This search concerns LiFeF3 (Cmc2_1) and its volume per atom. The target is 10.02 Å³, with a tolerance of 0.02 Å³. The setting to vary is the biaxial strain in the (001) plane, and the runs use LDA in VASP. Calculations are available only at -1.2, 0, +1.2 and +2.4 %.

We begin with a run at +1.2 %. This gives 9.88 Å³.
The current value is too low. From physics, stretching a crystal usually gives it more volume. The search therefore moves to +2.4 %. This run gives 10.01 Å³.
The result falls inside the tolerance. The search is complete.